I want the volume per atom of Sr3LaTaAl3O12 (Amm2) to come to 11.82 Å³, within 0.01 Å³, and I search for the strain along [100] under uniaxial stress that achieves this with MACE-MPA-0 calculations in MACE. Runs are available at -1.6, -0.8, 0, +0.8 and +1.6 % and at no other setting.

The first calculation is at +0.8 %. It gives 11.86 Å³. The current result is too high. I use the fact that stretching a crystal usually gives it more volume to choose the side, and run 0 %. The result is 11.82 Å³. The target is met at 0 % with 11.82 Å³, and I stop after two runs.